The aim is to find, among 10 crystals of two elements, a crystal whose cohesive energy is 5.76 eV/atom within 0.07 eV/atom. We use PBEsol in VASP and calculate one candidate at a time. We took the structures as relaxed with r2SCAN and did not relax them again. Each candidate's mean atomic mass is available in advance, as listed below.

| candidate | structure | mean atomic mass (u) |
|---|---|---|
| GaP | wurtzite | 50.35 |
| SeO3 | R-3c | 31.74 |
| BP | wurtzite | 20.89 |
| SrO | P6_3/mmc | 51.81 |
| BaO | P6_3/mmc | 76.66 |
| AlP | P4_2/mnm | 28.98 |
| MgS | NiAs type | 28.18 |
| Al2O3 | Cmc2_1 | 20.39 |
| CaF2 | Pnnm | 26.02 |
| GaP | zinc blende | 50.35 |

Among crystals of two elements, a higher mean atomic mass has in earlier results mostly gone with a lower cohesive energy, and we use this to pick the next candidate.

We start with AlP, which gives 4.36 eV/atom.

The result is below the target. Next is Al2O3, with a lower mean atomic mass of 20.39 u, which gives 6.53 eV/atom.

A straight line through the last two results puts the target at a mean atomic mass of about 23.44 u. Of the crystals left, BP comes nearest, at 20.89 u, and gives 5.72 eV/atom.

This crystal meets the target of 5.76 eV/atom, so the search stops after three runs.